# Target Young's modulus for GaAs (zinc blende) and the share of As replaced by N that yields it

Search for GaAs (zinc blende): at what share of As replaced by N is the Young's modulus equal to 129.6 GPa, within 7.0 GPa? Each run is a PBEsol calculation in VASP. Runs are available only at 0, 25, 50, 75 and 100 %.

Starting at 75 % gives 184.8 GPa. That is too high. One run does not show which way to go. A second run is made at 25 %. It gives 112.0 GPa. The results at 25 % and 75 % bracket the target. The next run is at 50 %, which lies between. Result: 128.8 GPa. That is close enough to 129.6 GPa. Search done after three runs. For exactly 129.6 GPa, interpolation between runs gives about 50.4 %.